Finding the biaxial strain in the (100) plane that gives AlGaO3 (Cm) the wanted band gap

The question here is what biaxial strain in the (100) plane brings the band gap of AlGaO3 (Cm) to 2.825 eV, to within 0.020 eV. Calculations with PBE in VASP answer it. For this check, the available settings are -2, -1, 0, +1 and +2 %, so the answer has to come from one of those.

The first calculation, at 0 %, gives 2.994 eV.
Above target. To see which way to go, the next run is at +2 %, with 2.819 eV.
Good enough. The search ends here, after two runs in total.
If one wanted exactly 2.825 eV, interpolation points to about +1.93 %.